We want to find the strain along [001] under uniaxial stress at which TiO2 (C2/m) has an effective hole mass of 3.21 mₑ, within 0.03 mₑ. The runs are done with AM05 in SIESTA. Keep in mind that calculations are available only at 0, +1.2, +2.4 and +3.6 %, so the answer has to be one of these settings.

A first run at 0 % gives 3.66 mₑ.

Result of the first run, at an extreme setting: too high. Settings on one side are therefore excluded, and +2.4 % is run next. It gives 3.19 mₑ.

That is within the tolerance, which ends the search after two runs.

For the record, interpolation between the runs places exactly 3.21 mₑ near +2.30 %.